We seek a crystal with a density of 9.345 g/cm³, within 0.300 g/cm³, among 8 crystals of space group P6_3/mmc. Each candidate is calculated in turn with PET-OMAD-S, using UPET 0.3.1.

For each candidate the mean atomic mass is known in advance, as listed below.

```
candidate  mean atomic mass (u)
Hf3Sb                       164
NaNbSe2                      68
Mg2PtPb                     113
BaSnS3                       70
Ti3Sn                        66
ZrN                          53
Pt2Sb3                      151
MgS2                         29
```

In crystals of space group P6_3/mmc, the density has mostly increased with the mean atomic mass in earlier results. The search relies on this tendency when choosing candidates.

For the first candidate, ZrN, the density is 6.329 g/cm³.

Too low a value calls for a higher mean atomic mass. The candidate Mg2PtPb, with 113 u, is calculated next and gives 9.188 g/cm³.

This crystal meets the target of 9.345 g/cm³ within the tolerance. Two runs were needed in total.